Question: at which strain along [1-100] under uniaxial stress does the minimum direct gap of Sc2GaInO6 (R3) reach 3.230 eV, within 0.006 eV? The answer is obtained from PBEsol calculations in the unnamed code. Calculations are available only at -1.5, 0, +1.5 and +3 %.

An initial calculation at 0 % gives 3.281 eV. Too high, and with a single point the direction is undetermined. A second run at +3 % yields 3.171 eV. By a linear estimate from the two latest runs, the target lies at about +1.4 %. The run is made at +1.5 %, the nearest possible setting, and gives 3.231 eV. This is within the tolerance of the target, and the search ends.

The following table lists all runs, ordered by time of execution.

```
strain (%),minimum direct gap (eV)
0,3.281
3,3.171
1.5,3.231
```